## Finding the strain along [0001] under uniaxial stress that gives Al4Ga4AsP7 (P3m1) a chosen minimum direct gap

Our task is to find the strain along [0001] under uniaxial stress at which Al4Ga4AsP7 (P3m1) has a minimum direct gap of 1.244 eV, within 0.006 eV. Calculations with PBE+D3, run in GPAW, will answer it. The atomic positions and cell shapes come from an earlier relaxation with PBEsol. Only the settings -1, -0.5, 0, +0.5 and +1 % are open to calculation, and no values in between can be tried.

Our first calculation is made at 0 %. It gives 1.287 eV. We are above the target, and one run cannot show the way. A second run, at -1 %, gives 1.231 eV. Since -1 % and 0 % bracket the target, the next run is at -0.5 %, between the two. The result is 1.260 eV. Between -1 % and -0.5 % the result passes 1.244 eV, but there is no setting in between to try, and neither end lies close enough. We report -1 % as the closest, with 1.231 eV. A linear estimate places the target near -0.78 %.